The question is at which biaxial strain in the (0001) plane the density of In4Sb2AsP (P3m1) reaches 5.624 g/cm³. A tolerance of 0.009 g/cm³ is allowed. Calculations with r2SCAN in GPAW answer it. The available settings are -2.25, -1.5, -0.75 and 0 %. No others can be used.

We start at -0.75 %. The result is 5.500 g/cm³. The value so far is too low. We know that stretching a crystal usually lowers its density. The next setting is therefore -1.5 %. It gives 5.562 g/cm³. Draw a straight line through the last two points. It meets the target near -2.25 %. At -2.25 %, the closest setting, we get 5.624 g/cm³. This is within the tolerance. The search ends.